At what biaxial strain in the (100) plane does the mean nearest-neighbour distance of TiMo3N4 (P2/m) reach 2.1282 Å, within 0.0020 Å? Calculations with r2SCAN in VASP answer this. Runs are possible only at -2.4, -1.6, -0.8 and 0 %.

A first calculation at 0 % gives 2.1501 Å. So far the result is too high. We know that stretching a crystal usually moves its atoms apart. That points to -1.6 %, which gives 2.1330 Å. A straight line through the last two results points to -2.05 %. The nearest setting we can use is -2.4 %. It gives 2.1248 Å. -2.4 % and -1.6 % are neighbours, and the target of 2.1282 Å falls between their results. Neither is close enough. The better of the two is -2.4 %, at 2.1248 Å. Between them, a straight line crosses 2.1282 Å at about -2.07 %.